Zr3Al (Cu3Au type): the pressure that gives a chosen phonon-limited resistivity at 300 K

Goal: the pressure at which the phonon-limited resistivity at 300 K of Zr3Al (Cu3Au type) reaches 30.23 μΩ cm, within 0.20 μΩ cm. Calculations use PBEsol in the unnamed code. The choice is limited to 0, 2, 4 and 6 GPa. Runs at other settings are not possible.

At 0 GPa, the first calculation gives 31.77 μΩ cm. An extreme setting was used for the first run. The value it gave was too high. The search can only move one way from there. 2 GPa came next. It gave 30.25 μΩ cm. This is close enough. The search is complete after two runs.